Using GPAW and HSE06@PBE, the electron affinity is calculated for candidates from a set of 14 films that contain zirconium, one at a time, until a value within 0.10 eV of 2.36 eV is found. Atomic positions and cell parameters were taken from a preceding PBE relaxation.

The band gap of each candidate, known from earlier calculations, is listed below.

```
candidate       crystal structure                     film  band gap (eV)
Zr2SnO6(010)                    –   8 Å, Sn at the surface           3.26
ZrHf3O8(010)                 Cmmm                   10.4 Å           4.63
ZrHfO4(100)                  P2_1                   15.3 Å           5.37
ZrSiO4(100)                 I-4m2                    5.6 Å           4.99
ZrO2(100)                I4_1/amd                    4.0 Å           5.97
Zr2WO6(010)                     –    8 Å, W at the surface           2.75
ZrSiC2(10-10)              P6_3mc                    8.8 Å           1.26
Zr3S2O4(100)                    –    7 Å, S at the surface           2.60
Zr2SeO3(010)                    –  10 Å, Se at the surface           3.02
Li2ZrO3(010)                 C2/c                    9.1 Å           4.94
ZrGeSO3(001)                    –   11 Å, S at the surface           2.35
ZrHfSO3(010)                    –   10 Å, S at the surface           3.71
Sr2ZrHfO6(001)             P2_1/c                    5.9 Å           4.65
Zr2SO3(010)                     –   10 Å, S at the surface           3.60
```

For films that contain zirconium, earlier results indicate that band gap and electron affinity mostly move in opposite directions: a larger band gap goes with a smaller electron affinity. This relation is used to select candidates. For Zr2SO3(010), the first crystal calculated, the electron affinity comes out as 4.01 eV. Above target. Selecting a larger band gap: ZrHfO4(100), band gap 5.37 eV, result 3.05 eV. The value is too high. ZrO2(100), with its larger band gap of 5.97 eV, is calculated next and yields 2.36 eV. The search is complete: the crystal sought has been identified after three runs.